The pressure is sought at which the minimum direct gap of AlB2N3 (Fmm2) comes to 3.40 eV, to within 0.01 eV. Runs use LDA with the unnamed code. Calculations are available only at 0, 1, 2 and 3 GPa.

Starting at 0 GPa, the run gives 3.47 eV.

A value above the target at the end of the range leaves only one direction open. The run with 1 GPa comes next and gives 3.41 eV.

This is within the tolerance of the target, and the search ends after two runs.